The goal was to identify which of 9 films that contain oxygen has an electron affinity of 1.510 eV to within 0.100 eV. For this purpose, the electron affinity was calculated with PBEsol in VASP, one candidate after another. For each candidate, the mean nearest-neighbour distance obtained in earlier calculations is given in the table below.

| candidate | crystal structure | film | mean nearest-neighbour distance (Å) |
|---|---|---|---|
| TiSnO4(010) | Cmmm | 6.7 Å | 1.9452 |
| LaYO3(11-20) | P3m1 | 3.8 Å | 2.1597 |
| Na2SO4(001) | Fddd | 15.4 Å | 1.7292 |
| GaInO3(0001) | R-3 | 14.1 Å | 1.9875 |
| TiO2(010) | Pbca | 4.6 Å | 1.8241 |
| Ca4P2O(100) | I4/mmm | 4.5 Å | 2.5185 |
| TaVO5(010) | P2_1/m | 5.6 Å | 1.7756 |
| MgO(110) | rock salt | 10.4 Å | 2.0508 |
| TiGeO4(100) | I-4m2 | 7.4 Å | 1.8273 |

Since earlier results for films that contain oxygen show that a smaller electron affinity is mostly found where the mean nearest-neighbour distance is larger, the search was directed accordingly.

For the first candidate, TiO2(010), we obtain an electron affinity of 4.710 eV. The value exceeds the target, and we therefore selected LaYO3(11-20), whose mean nearest-neighbour distance of 2.1597 Å is larger. Its calculation gives 1.491 eV. The crystal thus meets the target of 1.510 eV within the tolerance and is the one the search was aimed at.